# Biaxial strain in the (001) plane as a means of setting the density of MgO (rock salt)

We seek the biaxial strain in the (001) plane at which the density of MgO (rock salt) equals 3.469 g/cm³ to within 0.007 g/cm³. The calculations use rigid-ion Morse as implemented in LAMMPS 22 Jul 2025. Runs are limited to 0, +1, +2 and +3 %, and no intermediate settings are available.

The initial calculation at +2 % yields 3.421 g/cm³.

Physically, stretching a crystal usually lowers its density. As the value so far is too low, the next run was made with +1 %, which yields 3.466 g/cm³.

The result is within the tolerance of the target value, so no further runs are needed.